Setting the mean nearest-neighbour distance of MnZnS2 (Cm) through the biaxial strain in the (001) plane

We search for the biaxial strain in the (001) plane that brings the mean nearest-neighbour distance of MnZnS2 (Cm) to 2.362 Å ± 0.001 Å. All runs use PBE in the unnamed plane-wave code. Only the settings -0.5, 0, +0.5 and +1 % can be used.

The first run, at 0 %, gives 2.349 Å. The value so far is too low. Since stretching a crystal usually moves its atoms apart, the next setting is +0.5 %. It gives 2.355 Å. From a straight line through the last two points, the target lies at about +1.08 %. The run at +1 % gives 2.361 Å. This is within the tolerance, so the search ends.